I searched for the strain along [100] under uniaxial stress at which the mean nearest-neighbour distance of TiSnPb2O6 (P4mm) comes to 2.0402 Å, with a tolerance of 0.0004 Å, running PBEsol in VASP 6.6.1. I can only run the calculations at -3, -2, -1 and 0 %, so the answer has to come from one of those settings.

My first run was at 0 %, which gives 2.0493 Å.

The result so far is too high, and stretching a crystal usually moves its atoms apart. That points to -2 %, and the run there gave 2.0440 Å.

The straight line through the last two results hits the target around -3.4 %. The closest setting is -3 %, and that gives 2.0404 Å.

That is within the tolerance, so I stopped there.